This search asks which pressure gives ScAgO3 (P6_3cm) a lattice parameter a of 6.01 Å, to within 0.01 Å. Each step is a PET-OMAD-S calculation in UPET. We can compute the crystal only at 0, 2, 4 and 8 GPa.

Starting at 0 GPa, we get 6.11 Å. The current value is too high. It is known that pressure usually shortens the lattice parameters, so the search shifts to 4 GPa and finds 6.06 Å.

A straight line through the last two runs reaches the target at about 8.0 GPa. The nearest available setting is 8 GPa, and it gives 6.01 Å. This one is within the tolerance, and the search finishes.